Calculations with PBE (CP2K 2026.2) are used to find the biaxial strain in the (10-10) plane that brings the density of ZrTiN2 (P-6m2) to 6.149 g/cm³, within 0.010 g/cm³. Calculations are available only at the following settings: 0, +1, +2 and +3 %.

An initial run at 0 % gives 6.333 g/cm³. It is known that stretching a crystal usually lowers its density. As the value so far is too high, the search moves to +2 %, which gives 6.151 g/cm³. This lies within the tolerance, and the search ends.